Which strain along [010] under uniaxial stress gives TaNbP2 (Pmm2) a transverse strain of 0.59 %, to a tolerance of 0.06 %? Runs with MACE-MPA-0 in MACE settle the question. Only the settings -2, -1, +1 and +2 % may be used for the runs.

The first calculation, at -1 %, yields 0.31 %. The value so far is too low. Since a crystal that is stretched in one direction usually shrinks across it, the next setting is -2 %, which gives 0.63 %. That result lies within the tolerance, and the search is complete.